## Search over strain along [100] under uniaxial stress for a wanted volume per atom in SrAl4O7 (C2/c)

Goal: the strain along [100] under uniaxial stress at which SrAl4O7 (C2/c) has a volume per atom of 12.410 Å³, within 0.009 Å³. Calculations with rigid-ion Morse in LAMMPS 22 Jul 2025. Runs are possible only at -3.6, -2.4, -1.2 and 0 %.

The first setting, 0 %, gives 12.528 Å³. The result so far is too high, and stretching a crystal usually gives it more volume. -1.2 % is therefore next and gives 12.475 Å³.

The last two points, joined by a straight line, give about -2.7 %. Closest available is -2.4 %, giving 12.416 Å³. The target of 12.410 Å³ is met within tolerance, so the search stops here.